The aim is to find the pressure at which KNO3 (R3m) has a minimum direct gap of 6.4 eV, to within 0.1 eV. I use G0W0@PBE in VASP 6.6.1. The geometries come from an earlier relaxation with PBEsol. Runs are available at 0, 4, 8 and 16 GPa and at no other settings.

At 0 GPa, the result is 7.2 eV. My first run used the setting at one end of the range, and its result came out too high. That leaves only settings on one side, so I ran 4 GPa next, which gives 6.9 eV. Drawing a straight line through the last two results puts the target near 10.7 GPa. At 8 GPa, the nearest setting, I obtain 6.7 eV. A linear estimate from the two latest runs gives about 14.0 GPa. The closest setting I can use is 16 GPa. It gives 6.4 eV. This meets the target within the tolerance, which ends the search after four runs.